This entry records the search for the biaxial strain in the (100) plane at which the volume per atom of Li2AgCl3 (Immm) reaches 18.23 Å³, within 0.02 Å³. Each run is a PBEsol calculation performed in VASP. Calculations are available only at the following settings: 0, +0.8, +1.6 and +2.4 %.

At 0 %, the initial calculation yields 17.93 Å³. So far the result is too low. It is known that stretching a crystal usually gives it more volume. The search therefore moves to +0.8 %, which yields 18.07 Å³. A straight line through the last two runs reaches the target at about +1.71 %. The nearest available setting is +1.6 %, which gives 18.22 Å³. The deviation from the target is within the tolerance, and the search stops here.